### Locating, among crystals of space group I-4, a crystal of given elastic constant C13

Among 15 crystals of space group I-4, I looked for one with an elastic constant C13 of 120.9 GPa within 6.0 GPa, calculating the elastic constant C13 with PET-MAD-S 1.6 in UPET for one candidate at a time.

The following table gives the previously calculated volume per atom for each candidate.

| candidate | volume per atom (Å³) |
|---|---|
| AlCuSn2P4 | 22.1 |
| Ga5Sb4P | 26.9 |
| GeSn5N8 | 14.4 |
| Si5PbN8 | 10.7 |
| Mg2SiSnN4 | 12.2 |
| Si4GeC5 | 10.7 |
| AlInCdTe4 | 34.3 |
| AlGaAg2Te4 | 30.7 |
| MgCu2SnTe4 | 30.0 |
| TiSi5N8 | 10.1 |
| ZnCdSn2As4 | 26.8 |
| MgCu2PbTe4 | 31.0 |
| CdAg2SiSe4 | 25.7 |
| ZrSi4C5 | 11.4 |
| MgZnSnSe4 | 27.2 |

The choice of candidates was guided by earlier results for crystals of space group I-4, in which a larger volume per atom was mostly accompanied by a lower elastic constant C13.

The search opened with AlCuSn2P4, which yielded 56.5 GPa.

This is too low, so I turned to a crystal with a smaller volume per atom: Mg2SiSnN4, whose volume per atom is 12.2 Å³. It gave 125.2 GPa.

At 125.2 GPa, the 120.9 GPa target is met by Mg2SiSnN4. In all, the search required two runs.